The aim was a strain normal to the plane of -0.6 % for Co (hcp), within 0.1 %, by adjusting the biaxial strain in the (0001) plane. All runs were MACE-MPA-0 calculations in MACE 0.3.16. I should mention that I'm limited to -2, -1, +1 and +2 %, and runs at any other setting aren't possible.

Starting at +2 %, I obtained -1.1 %. So far the value had come out too low. As a crystal that is stretched in a plane usually gets thinner across it, the sensible next step was +1 %, and that run gave -0.6 %. This meets the target of -0.6 %. The answer is therefore +1 %, with -0.6 %, found in two runs.